Target: a shear modulus of 66 GPa ± 6 GPa. Candidates: 12 crystals of space group P-3m1. Method: PET-OMat-S, UPET, one candidate per run. The mean nearest-neighbour distance of each candidate is known from earlier calculations and is listed below.

```
candidate	mean nearest-neighbour distance (Å)
CoAgSn2	2.65
Ti2NbN3	2.14
Mn2Fe	2.50
HfNb2CN2	2.21
CoIr2Ru3	2.64
BaSrLi2Bi2	3.13
ZrTa2N3	2.22
Ni2Bi3	2.75
CoCu2	2.51
HfTiNbN3	2.19
AlCu2Ag	2.62
AlMoN2	2.07
```

Among crystals of space group P-3m1, earlier calculations indicate that a larger mean nearest-neighbour distance usually goes with a lower shear modulus, and the search is guided accordingly. The search starts with ZrTa2N3, which gives 80 GPa. The result exceeds the target. The next candidate therefore has a larger mean nearest-neighbour distance: Mn2Fe (2.50 Å), which gives 68 GPa. This is the crystal that was sought, and the search ends.